Sought: the share of Ga replaced by In at which AlGa3O6 (Cm) has a formation energy of -2.09 eV/atom, within 0.02 eV/atom. Calculations with PBE in VASP. Only the settings 0, 33.3, 66.7 and 100 % are available for runs.

The first run, at 100 %, gives -1.80 eV/atom. With the value from the extreme setting too high, the search moves inward to 66.7 %, which gives -1.89 eV/atom. Correct direction but too small a step. Run at 33.3 % gives -2.03 eV/atom. Moving further the same way, to 0 %, gives -2.13 eV/atom. No setting meets the target of -2.09 eV/atom. The neighbouring settings 0 % and 33.3 % bracket it, but neither is within tolerance. Closest is 0 % with -2.13 eV/atom. A linear interpolation reaches the target at about 13 %.

Each run above, listed in sequence:

\begin{tabular}{lr}
\hline
share replaced (\%) & formation energy (eV/atom) \\
\hline
100 & -1.80 \\
66.7 & -1.89 \\
33.3 & -2.03 \\
0 & -2.13 \\
\hline
\end{tabular}